It is to be found which of 12 crystals of space group P6_3/mmc reaches a density of 7.8 g/cm³ to within 0.2 g/cm³. For this, PBE+D3(BJ) calculations in GPAW 26.7.0 are run on one candidate at a time. The mean atomic mass of each candidate is already known and is listed below.

```
candidate  mean atomic mass (u)
NiO2                      30.23
WO2                       71.95
WSe2                     113.93
NaS                       27.52
VSbTe4                   113.85
VSbSe4                    81.43
HfS2                      80.87
GaAgO2                    52.40
WS2                       82.65
SnS2                      60.94
VSbS4                     50.16
GaTe                      98.66
```

In choosing candidates, use is made of earlier results for crystals of space group P6_3/mmc, in which a higher density was mostly found where the mean atomic mass was higher.

A first calculation was made for WSe2, giving 9.6 g/cm³. The last result lies above the target, which points to a crystal with a lower mean atomic mass. WS2, at 82.65 u, produces 7.9 g/cm³. The target of 7.8 g/cm³ is met by this crystal, so the search is ended here.